Selection of a crystal with a given electron affinity from films that contain phosphorus

The question is which of 11 films that contain phosphorus has an electron affinity of 2.77 eV, within 0.07 eV. The electron affinity is calculated for one candidate at a time with HSE06+D3(BJ) in VASP. All structures had been relaxed beforehand, with PBEsol. From earlier calculations, the following values of band gap are available for the candidates:

```
candidate       crystal structure    film  band gap (eV)
AlB3As2P2(010)                 Cm   3.4 Å          2.072
Al5As4P(100)                 Imm2   6.0 Å          0.862
BP(10-10)                wurtzite   5.5 Å          1.704
GaInAsP(11-20)               P3m1   8.1 Å          2.115
AlGaPN(11-20)                P3m1   3.5 Å          3.551
AlGaSbP(11-20)               P3m1   6.1 Å          1.033
In3Sb2P(010)                 Imm2  20.1 Å          0.874
GaInSbP(11-20)               P3m1   8.4 Å          1.730
AgP2(100)                  P2_1/c  11.3 Å          1.761
Na3AlP2(001)                 Ibam   9.0 Å          1.717
AlTlAsP(11-20)               P3m1   8.2 Å          1.547
```

The candidates were chosen with the help of a trend seen in earlier results for films that contain phosphorus: where the band gap is larger, the electron affinity is mostly smaller. Al5As4P(100) is calculated first, and its electron affinity comes out as 4.99 eV. The value lies above the target, and a candidate with a larger band gap is taken: AlGaPN(11-20) (3.551 eV), which gives 2.75 eV. Since the result lies within the tolerance of the target, the search among the crystals is ended here, after two runs.